Among 13 crystals of space group Imm2, we want one with a minimum direct gap of 2.35 eV, accepting a deviation of up to 0.07 eV. The candidates are run one by one with MS2 in GPAW. The crystal structures were relaxed beforehand with PBE, a different method from the one used for these values.

The mean atomic mass is already known for each candidate and is listed in the table below.

| candidate | mean atomic mass (u) |
|---|---|
| Ga3SbP2 | 65.5 |
| AlGa2As2P | 57.9 |
| Ga2InAs2P | 72.5 |
| AlGaInP3 | 50.7 |
| In5AsP4 | 77.3 |
| Al2InAs2P | 58.3 |
| Al2GaAs2P | 50.8 |
| BaCaTi2O6 | 36.9 |
| Al3Sb2As | 66.6 |
| Al3SbP2 | 44.1 |
| ZrTi2SnO8 | 36.1 |
| HfTi2SnO8 | 43.4 |
| AlGa2P3 | 43.2 |

A useful guide comes from earlier results for crystals of space group Imm2: where the mean atomic mass is higher, the minimum direct gap is mostly smaller. For the first candidate, AlGaInP3, the result is 1.85 eV. That is too low, so the next candidate should have a lower mean atomic mass. We chose AlGa2P3, whose mean atomic mass is 43.2 u, and it gives 2.32 eV. This crystal is the one we were looking for, so the search stops here.